How to set the pressure so that Mg4CdO5 (Immm) reaches a chosen lattice parameter a

We want the pressure at which Mg4CdO5 (Immm) has a lattice parameter a of 2.9922 Å, give or take 0.0020 Å. The runs below use PBEsol in VASP. For this one, runs can be done at 0, 2, 4 and 8 GPa and nowhere in between.

The first run, at 0 GPa, gives 3.0400 Å. The value so far is too high. Since pressure usually shortens the lattice parameters, the next setting to try is 4 GPa, and that gives 3.0147 Å. The linear estimate through the last two runs is about 7.6 GPa. Running the nearest setting, 8 GPa, gives 2.9919 Å. That is within the tolerance, so the search stops here.